# Matching a target c-axis lattice thermal conductivity at 300 K within crystals that contain sodium

Target: a c-axis lattice thermal conductivity at 300 K of 1.6 W/(m K), within 0.2 W/(m K). Candidates: 10 crystals that contain sodium. Each is calculated in turn with r2SCAN in VASP 6.6.1. The candidates and their known mean atomic masses are as follows.

| candidate | structure | mean atomic mass (u) |
|---|---|---|
| NaMgSb | P4/nmm | 56.4 |
| NaMgP | P4/nmm | 26.1 |
| NaLi2LaBi2 | P-3m1 | 99.0 |
| NaIrS2 | P-3m1 | 69.8 |
| Na2CO3 | P6_3/mcm | 17.7 |
| Na2BrCl | P4/nmm | 40.3 |
| NaBeAs | P6_3/mmc | 35.6 |
| Na2O | rutile | 20.7 |
| NaBeP | P6_3/mmc | 21.0 |
| NaZnP | P4/nmm | 39.8 |

Earlier results cover crystals that contain sodium. Within this group, the c-axis lattice thermal conductivity at 300 K is mostly lower when the mean atomic mass is higher. This trend guides the next choice.

The first calculation is for Na2CO3. The result is 5.8 W/(m K). The value lies above the target. So the next candidate should have a higher mean atomic mass. NaMgSb is chosen, at 56.4 u. Its result is 1.4 W/(m K). Its value meets the target of 1.6 W/(m K) within the tolerance. The search stops with this crystal.